At which strain along [0001] under uniaxial stress does the uniaxial stress of AuPt (WC type) reach -1.051 GPa, within 0.200 GPa? We answer this with r2SCAN calculations in GPAW. Runs are possible only at -1, -0.5, +0.5 and +1 %, so the answer is limited to these settings.

At -1 %, the first result is -1.845 GPa. Setting +0.5 % is tried next and gives 0.839 GPa. The choice follows from the last result being too low, since more stretching needs more tensile stress. A linear estimate from the last two runs puts the target near -0.56 %. We run at -0.5 %, the closest available setting, and obtain -0.914 GPa. The result is close enough to -1.051 GPa, and no further runs are needed.